Calculations with PBEsol in VASP are used to determine the share of O replaced by N at which KLaIrO4 (I4mm) has a lattice parameter a of 3.9055 Å, to within 0.0002 Å. It should be kept in mind that the calculations were restricted to 0, 5, 12.5 and 25 %.

The search opens with a run at 0 %, which gives 3.9051 Å.

A value that is too low at the very end of the range leaves only one direction open. The search accordingly moves to 5 %, where the result is 3.9056 Å.

The value falls within the tolerance, and the search stops here, having used two runs.